AlGaPN (P3m1): the pressure that gives a wanted mean nearest-neighbour distance

We searched for the pressure that brings the mean nearest-neighbour distance of AlGaPN (P3m1) to 2.0767 Å within 0.0010 Å, using PBE+D3 in CP2K 2026.2. We can run at 0, 1.5, 3 and 6 GPa and at no other setting.

At 3 GPa, the starting value is 2.0619 Å. With the value too low and given that pressure usually brings the atoms closer together, the search continues at 1.5 GPa: 2.0687 Å. A linear estimate from the last two runs puts the target at about -0.3 GPa, so we run the closest setting, 0 GPa, and get 2.0760 Å. The result is within tolerance, which ends the search after three runs.